The aim is a net spin moment per atom of 1.690 μB (tolerance 0.004 μB) for Fe2NiPt (Pmmm), to be reached by adjusting the biaxial strain in the (010) plane. All runs are carried out with Quantum ESPRESSO at the PBEsol level. Runs are limited to the following settings: 0, +1.5, +3 and +4.5 %.

At 0 %, a value of 1.605 μB is obtained. At the outermost setting used in the first run, the value came out too low, which leaves only the settings on one side. Of these, +1.5 % is taken next and gives 1.637 μB. From a straight line through the two latest points, the target is expected at about +4.0 %. A run at +4.5 %, the nearest possible setting, gives 1.692 μB. With this result inside the tolerance, the search is complete after three runs.